Screening crystals that contain potassium for a target maximum atomic spin moment

The task is to find which of 14 crystals that contain potassium has a maximum atomic spin moment of 2.7 μB, within 0.1 μB. The maximum atomic spin moment is calculated for one candidate at a time with r2SCAN in GPAW 26.7.0.

The following table lists the mean nearest-neighbour distance for each candidate, taken from earlier calculations.

| candidate | structure | mean nearest-neighbour distance (Å) |
|---|---|---|
| K2CuF4 | P2_1/c | 2.102 |
| K2MnF4 | I4/mmm | 2.225 |
| KCrS2 | R-3m | 2.617 |
| KCoF3 | P4/mmm | 2.184 |
| KMnAs | P4/nmm | 2.853 |
| KMnBi | P4/nmm | 3.114 |
| KFeF3 | P4/mmm | 2.212 |
| K2CoF4 | I4/mmm | 2.186 |
| K2IrF6 | P-3m1 | 2.127 |
| KLiMnCl6 | P312 | 2.403 |
| KLaRu2O6 | Imm2 | 2.077 |
| KMnAgCl6 | P312 | 2.433 |
| KRu2BiO6 | Imm2 | 2.066 |
| KNaMnCl6 | P312 | 2.431 |

Earlier results for crystals that contain potassium show that those with a larger mean nearest-neighbour distance mostly have a larger maximum atomic spin moment. The search uses this to choose the next candidate.

First calculated is KNaMnCl6. Its maximum atomic spin moment comes out as 3.0 μB.

Since the value is above the target, a crystal with a smaller mean nearest-neighbour distance is chosen next. This is K2MnF4, at 2.225 Å, and it gives 4.5 μB.

Against expectation, K2MnF4 moves the result away from the target. Since mean nearest-neighbour distance does not account for everything, the search proceeds. To lower the result, the search moves to a smaller mean nearest-neighbour distance, choosing KRu2BiO6 (2.066 Å). Its result is 1.4 μB.

Drawing a straight line through the last two results places the target near a mean nearest-neighbour distance of 2.133 Å. Next is K2IrF6 (2.127 Å), which gives 0.7 μB.

The rule of thumb fails for K2IrF6, whose result is further from the target. Other factors besides mean nearest-neighbour distance play a part, and the search continues. To raise the result, the search moves to a larger mean nearest-neighbour distance, choosing KFeF3 (2.212 Å). Its result is 3.6 μB.

The linear estimate from the last two results is a mean nearest-neighbour distance of about 2.186 Å. The closest remaining candidate is K2CoF4, with 2.186 Å. It gives 2.7 μB.

This crystal is the one that was looked for, and the search ends after six runs.